We sought the share of Te replaced by S at which the lattice parameter a of ZnCd2Te3 (C2) reaches 13.3748 Å within 0.0800 Å, using PBEsol calculations in the unnamed plane-wave code. Calculations are available only at the following settings: 0, 16.7, 50, 83.3 and 100 %.

At 100 %, the calculation gives 12.5865 Å. The first run used the extreme setting and returned a value that was too low. This left settings on a single side of it, of which 83.3 % was tried next. The result was 12.9364 Å. From a linear estimate based on the last two runs, the target should be reached near 62 %. The run at 50 %, the nearest available setting, gives 13.3242 Å. The result is within the tolerance, so no further runs were required.

The calculations described above are listed in the following table in the order in which they were performed.

\begin{tabular}{lr}
\hline
share replaced (\%) & a (Å) \\
\hline
100 & 12.5865 \\
83.3 & 12.9364 \\
50 & 13.3242 \\
\hline
\end{tabular}